Finding the strain along [11-20] under uniaxial stress that gives LaY2ScO6 (R3) the wanted mean nearest-neighbour distance

Task: find the strain along [11-20] under uniaxial stress at which the mean nearest-neighbour distance of LaY2ScO6 (R3) reaches 2.189 Å, within 0.001 Å. Calculations use PBE in Quantum ESPRESSO 7.5. Results can be obtained only for -2, -1, 0, +1 and +2 %.

Start at 0 %. Result: 2.191 Å. It is known that stretching a crystal usually moves its atoms apart. The value is too high, so -1 % is the next setting. It gives 2.186 Å. The target 2.189 Å sits between the results for -1 % and 0 %. These settings are neighbours, and no setting lies between them. Neither result is within the tolerance. Best result: 2.191 Å, from 0 %. Estimated crossing point on a straight line: about -0.4 %.